# Mean nearest-neighbour distance of crystals of three elements: search for a target value

Calculations with LDA in Quantum ESPRESSO determine the mean nearest-neighbour distance of 12 crystals of three elements, one at a time, until one comes to 2.787 Å, within 0.040 Å.

The candidates and their known mean atomic masses are:

```
candidate         mean atomic mass (u)
AlInTe2 (I4/mcm)                 99.25
Pb3TeSe2 (P-3m1)                151.19
ZrTiPb2 (Pmma)                  138.37
Ru4Si3Ge (R3)                    70.15
MgSnO3 (R-3)                     38.20
MgSn2O5 (Cmcm)                   42.71
Cd2HgH6 (Immm)                   47.94
GaAlN2 (P4/mmm)                  31.18
AgTcO4 (I4_1/a)                  44.81
VCoS4 (Cmmm)                     39.69
Hf3Si3P8 (Imm2)                  61.97
Mo2TeSe3 (P3m1)                  92.74
```

For crystals of three elements, earlier results link the mean atomic mass to the mean nearest-neighbour distance: where the mean atomic mass is higher, the mean nearest-neighbour distance is mostly larger. The choice of candidates follows this.

The first candidate is MgSnO3, with a mean nearest-neighbour distance of 2.025 Å.

Since the value is below the target, AlInTe2 is chosen for its higher mean atomic mass of 99.25 u. Its result is 2.799 Å.

The search ends with this crystal, which meets the target of 2.787 Å after two runs.